Exercise: the biaxial strain in the (0001) plane that gives AlInAsP (R3m) a chosen mean nearest-neighbour distance

Exercise: at which biaxial strain in the (0001) plane does the mean nearest-neighbour distance of AlInAsP (R3m) reach 2.4445 Å, within 0.0007 Å? Calculations with LDA in CP2K answer this. The available settings are limited to -1.5, -1, -0.5 and 0 %.

Start at 0 %: the result is 2.4531 Å. The value is too high. We know that stretching a crystal usually moves its atoms apart, so −1 % is the setting to try, and it yields 2.4446 Å. The result meets the target 2.4445 Å within the tolerance, so no further run is needed.